Let's find a crystal among 15 films with (100) faces whose band gap is 3.981 eV, within 0.200 eV. We run VASP with r2SCAN on one candidate at a time.

Each candidate's mean nearest-neighbour distance is already known from earlier calculations, and the table collects them:

```json
[
  {"candidate": "AlWMo(100)", "crystal structure": "I4mm", "film": "8.1 Å", "mean nearest-neighbour distance (Å)": 2.6151},
  {"candidate": "MgHg2Te3(100)", "crystal structure": "I-4m2", "film": "4.6 Å", "mean nearest-neighbour distance (Å)": 2.7535},
  {"candidate": "Al4CuRu(100)", "crystal structure": "I422", "film": "5.9 Å", "mean nearest-neighbour distance (Å)": 2.4907},
  {"candidate": "TiNiSiGe(100)", "crystal structure": "Pmn2_1", "film": "7.7 Å", "mean nearest-neighbour distance (Å)": 2.4062},
  {"candidate": "HfCoNiSi2(100)", "crystal structure": "I-4m2", "film": "7.4 Å", "mean nearest-neighbour distance (Å)": 2.2974},
  {"candidate": "AlGa2Sb3(100)", "crystal structure": "Imm2", "film": "8.7 Å", "mean nearest-neighbour distance (Å)": 2.6488},
  {"candidate": "NiPdGe2(100)", "crystal structure": "Pmn2_1", "film": "5.3 Å", "mean nearest-neighbour distance (Å)": 2.3565},
  {"candidate": "HfO2(100)", "crystal structure": "C2/m", "film": "18.9 Å", "mean nearest-neighbour distance (Å)": 1.9757},
  {"candidate": "PdPtSiGe(100)", "crystal structure": "Pmn2_1", "film": "5.4 Å", "mean nearest-neighbour distance (Å)": 2.4082},
  {"candidate": "K2S3(100)", "crystal structure": "Cmc2_1", "film": "7.2 Å", "mean nearest-neighbour distance (Å)": 2.4925},
  {"candidate": "Ag3Sn(100)", "crystal structure": "Pmmn", "film": "4.8 Å", "mean nearest-neighbour distance (Å)": 2.9429},
  {"candidate": "BSbO4(100)", "crystal structure": "I-4", "film": "4.8 Å", "mean nearest-neighbour distance (Å)": 1.4981},
  {"candidate": "HfSiO4(100)", "crystal structure": "P-42_1m", "film": "4.5 Å", "mean nearest-neighbour distance (Å)": 1.6820},
  {"candidate": "NaSbO3(100)", "crystal structure": "Pnma", "film": "8.2 Å", "mean nearest-neighbour distance (Å)": 1.9977},
  {"candidate": "Ag3PS4(100)", "crystal structure": "Pmn2_1", "film": "3.8 Å", "mean nearest-neighbour distance (Å)": 2.1711}
]
```

Among films with (100) faces, earlier results show that a larger mean nearest-neighbour distance mostly comes with a smaller band gap. This guides which candidate we try next.

The first candidate is AlGa2Sb3(100), which gives 0.915 eV. With the value below the target, HfO2(100) is tried next for its smaller mean nearest-neighbour distance of 1.9757 Å. The result is 4.051 eV. That settles it: this is the crystal we were looking for, found after two runs.